The task: find the strain along [1-100] under uniaxial stress at which AuSn (NiAs type) has a volume per atom of 23.944 Å³, within 0.009 Å³. We calculate with SevenNet-l3i5 in SevenNet. Here the calculation accepts only a few settings, namely 0, +1, +2 and +3 %.

At +1 %, our first run yields 23.921 Å³.

So far the result is too low. We know that stretching a crystal usually gives it more volume. This points us to +2 %, and the run there gives 23.964 Å³.

The target, 23.944 Å³, lies between the results for +1 % and +2 %, but neither is within the tolerance. The closest is +2 %, with 23.964 Å³. A straight line between the two results reaches the target at about +1.5 %.